One candidate at a time, HSEsol calculations in VASP 6.6.1 give the minimum direct gap of 11 crystals of space group Pmm2, until one reaches 2.2 eV within 0.1 eV. Each crystal structure had been relaxed with PBE beforehand.

Below, the mean atomic mass is listed for each candidate. These values are already known.

```
candidate,mean atomic mass (u)
AlInSbAs,84.6
ScTaPb2O6,73.6
ZrHf2GeO8,54.1
Sr2ScTaO6,49.7
TiSnPb2O6,67.7
Y2ScAsN4,44.2
TaVSe5,89.5
CaTi2PbO6,43.9
BaSrTi2O6,41.7
BaMgTi2O6,35.3
ZnPbSeS,95.9
```

Earlier results for crystals of space group Pmm2 show that those with a higher mean atomic mass mostly have a smaller minimum direct gap. This guides the choice among the candidates. The calculation for Sr2ScTaO6, the first candidate, gives 3.0 eV. This is too high, so a crystal with a higher mean atomic mass is next: ZrHf2GeO8, with 54.1 u. It gives 2.2 eV. This crystal is therefore the one sought, and the search ends after two runs.